# Searching among crystals that contain magnesium for a crystal with a chosen maximum zone-centre phonon frequency without LO shift

Which of 10 crystals that contain magnesium has a maximum zone-centre phonon frequency without LO shift of 240.91 cm⁻¹, to within 30.00 cm⁻¹? The maximum zone-centre phonon frequency without LO shift is calculated for one candidate after another with LDA in VASP.

Earlier calculations already provide mean nearest-neighbour distance for all candidates, summarised in this table.

| candidate | mean nearest-neighbour distance (Å) |
|---|---|
| MgZn3CdS5 (R3m) | 2.3264 |
| Mg2CdCu (Heusler) | 2.8010 |
| MgO2 (Pa-3) | 1.6677 |
| MgWS4 (P2/c) | 2.3103 |
| MgAg2 (Immm) | 2.8167 |
| Mg3SeS2 (P-3m1) | 2.5992 |
| Mg2ZnCdO4 (P3m1) | 1.9712 |
| Mg6ZnCdS8 (Cmmm) | 2.5507 |
| MgSc (CsCl type) | 3.0441 |
| MgTiB4 (P6/mmm) | 1.9635 |

Guiding the choice is a rule from earlier results for crystals that contain magnesium: as mean nearest-neighbour distance rises, maximum zone-centre phonon frequency without LO shift mostly falls.

1. Starting with MgZn3CdS5, the calculation gives 402.96 cm⁻¹.
2. Too high. Next is Mg3SeS2, whose mean nearest-neighbour distance of 2.5992 Å is larger, with a result of 372.50 cm⁻¹.
3. Since the result is too high, MgAg2 is chosen next for its larger mean nearest-neighbour distance of 2.8167 Å, and it gives 237.67 cm⁻¹.

The search is complete after three runs, since this crystal meets the target.